The question is at which strain along [110] under uniaxial stress the longitudinal speed of sound of ScAlN2 (P4/mmm) reaches 10.614 km/s, within 0.006 km/s. Calculations with PBEsol in Quantum ESPRESSO answer it. Calculations are available only at -1.5, -1, -0.5 and 0 %.

The first run is at −1.5 %. It gives 10.631 km/s.

With the starting setting at the edge of what is available and its result above the target, the search can only proceed in one direction. It moves to −1 %, where the calculation returns 10.603 km/s. Between −1.5 % and −1 % the result passes the target of 10.614 km/s. Neither of these neighbouring settings lands within the tolerance. There is no further setting between them. The closest is −1 %, giving 10.603 km/s. Linear interpolation places the target at about −1.20 %.